Effective electron mass of crystals that contain aluminium: screening for a target value

A crystal with an effective electron mass of 0.168 mₑ (tolerance 0.010 mₑ) is sought among 11 crystals that contain aluminium. Each candidate is calculated in turn, using PBE in GPAW. For reference, the minimum direct gap of each candidate, known from previous calculations, is tabulated here.

```
candidate  structure  minimum direct gap (eV)
Al2InAsP2       Imm2                      1.3
Al3Sb2As       P-4m2                      0.8
LaAl2BiO6     P4/mmm                      3.1
Al5Sb2As3       Imm2                      0.8
AlB2N3        Cmc2_1                      4.3
Al4N3F3           C2                      3.1
AlIn2AsP2      I-4m2                      0.7
AlAuAsBr         R3m                      0.9
AlIn3N4        P-43m                      0.5
AlGa5P6         P3m1                      1.4
Al3SbAs2       I-4m2                      1.1
```

The selection was guided by earlier results for crystals that contain aluminium, according to which those with a larger minimum direct gap mostly have a larger effective electron mass. The first candidate is AlAuAsBr. Its effective electron mass comes out as 0.156 mₑ. To raise the value, Al3SbAs2 is calculated (minimum direct gap 1.1 eV, larger): 0.110 mₑ. Contrary to expectation, Al3SbAs2 lies further from the target. So the minimum direct gap alone does not decide the outcome, and the search goes on. To raise the value, AlGa5P6 is calculated (minimum direct gap 1.4 eV, larger): 0.167 mₑ. This crystal is the one sought, and the search ends here.